GaInN2 (R-3m): determination of the biaxial strain in the (0001) plane that yields a specified minimum direct gap

At which biaxial strain in the (0001) plane does GaInN2 (R-3m) attain a minimum direct gap of 0.718 eV, within 0.008 eV? The question was addressed by a series of PBE+D3 calculations in VASP. The runs are restricted to the settings -3, -2, -1 and 0 %.

An initial calculation at -3 % resulted in 0.772 eV. The first run was made at the extreme end of the available settings, and its result was too high. Only settings on one side therefore remain, and -1 % was taken next. It gave 0.663 eV.

A straight line through the last two runs reaches the target at about -2.0 %. The nearest available setting, -2 %, gave 0.719 eV. The required value of 0.718 eV is reproduced within the tolerance. No further settings were tried.